Out of 8 films that contain niobium, which one has a work function of 4.622 eV (within 0.030 eV)? To find out, we calculated the work function for the candidates one after the other, using PBE in Quantum ESPRESSO. Earlier calculations give us the mean nearest-neighbour distance of each candidate, listed in the following table.

```
candidate,crystal structure,film,mean nearest-neighbour distance (Å)
Ta2NbSi3Ge3(001),C2,6.7 Å,2.6253
Nb2SiC(110),P4/mmm,9.7 Å,2.2860
NbB(001),Cmcm,4.8 Å,2.0662
Ti3NbN4(100),I4/mmm,6.4 Å,2.0679
Nb5Sb4(001),I4/m,3.6 Å,2.6878
HfNbN2(11-20),P-6m2,9.1 Å,2.1469
Nb2MoCN2(11-20),P-6m2,5.9 Å,2.0960
NbMnN(110),I4_1md,4.5 Å,1.8900
```

Previous results for films that contain niobium suggest that the mean nearest-neighbour distance and the work function tend to rise together: a larger mean nearest-neighbour distance mostly means a larger work function. We let this guide our choice. We started with NbMnN(110), which gives 3.473 eV. That falls short of the target. Moving to a larger mean nearest-neighbour distance, we tried Nb2SiC(110) at 2.2860 Å, which gives 4.624 eV. So this is the crystal we were looking for.